Using PBEsol in VASP 6.6.1, we search for the biaxial strain in the (100) plane at which the strain normal to the plane of HfTiPb2O6 (I4mm) lies within 0.10 % of -0.72 %. We are restricted to the settings -2, -1, +1 and +2 %, and no other runs can be performed.

At -1 %, the starting point, the result is 0.75 %. At this stage the value is too high. It is known that a crystal that is stretched in a plane usually gets thinner across it, and so the setting +1 % should bring the value closer to the target. The run gives -0.71 %. Since this is close enough to the target of -0.72 %, no further runs are needed.